We looked for a crystal among 16 sheets that contain bismuth whose electron affinity is 4.732 eV, within 0.040 eV, calculating one candidate at a time using PBE+D3(BJ) in GPAW.

Below, each candidate is listed with its mean nearest-neighbour distance as found in earlier calculations.

```
candidate                        form  mean nearest-neighbour distance (Å)
Bi4Te5Se                     2 layers                               3.0323
Bi4Se3S3                 single layer                               2.8044
InBiSe3                      2 layers                               2.7959
BiSb3Te2Se4              single layer                               2.8427
MnBi2Te4         parallel, Te over Bi                               2.9624
BiSbTeSe2     turned 180°, Se over Te                               2.8978
Bi2Sb2Te3Se3                 2 layers                               2.9342
Bi5SbTe9                     2 layers                               3.0632
BiAsTe2Se                single layer                               2.9059
Bi2Se3                       3 layers                               2.9013
Ta2GaBiSe8               single layer                               2.5445
Bi2Te2S          parallel, Te over Te                               3.0041
BiSbBr6                  single layer                               2.8386
BiSbI6                       2 layers                               3.0438
Bi2Te2Se         parallel, Te over Se                               3.0142
BiIO                         3 layers                               2.6904
```

Earlier data on sheets that contain bismuth point the way here. Those with a larger mean nearest-neighbour distance mostly show a smaller electron affinity.

The first candidate is MnBi2Te4, whose electron affinity comes out at 4.055 eV. Too low, so we looked for a smaller mean nearest-neighbour distance. The choice is BiIO, whose mean nearest-neighbour distance is 2.6904 Å, and the result is 4.729 eV. The search is finished: this is the crystal that was sought, found after two runs.